## Screening crystals of space group Cm for a given band gap

Using revTPSS in VASP, we calculate the band gap of 9 crystals of space group Cm one by one until a value of 4.33 eV, within 0.07 eV, is found. Prior to these calculations, the structures were relaxed with PBEsol.

The mean atomic mass, known beforehand for all candidates, is given in the table below.

```json
[
  {"candidate": "Mg3Zn3Te2Se4", "mean atomic mass (u)": 70},
  {"candidate": "MgZnO2", "mean atomic mass (u)": 30},
  {"candidate": "Si5GeC4", "mean atomic mass (u)": 26},
  {"candidate": "AlGaIn2As4", "mean atomic mass (u)": 78},
  {"candidate": "YScAl3N5", "mean atomic mass (u)": 28},
  {"candidate": "Ge3Sn2Te2Se2S", "mean atomic mass (u)": 90},
  {"candidate": "NaLi7O4", "mean atomic mass (u)": 11},
  {"candidate": "ScGa2In3N6", "mean atomic mass (u)": 51},
  {"candidate": "Ge2Sb2Te5", "mean atomic mass (u)": 114}
]
```

Earlier results for crystals of space group Cm show that those with a higher mean atomic mass mostly have a smaller band gap. This guides the choice of candidates. For YScAl3N5, the first candidate, the band gap comes out as 1.41 eV. To raise the result, we select NaLi7O4, with a lower mean atomic mass of 11 u. Its value is 4.32 eV. This matches the target of 4.33 eV, so the search ends with this crystal.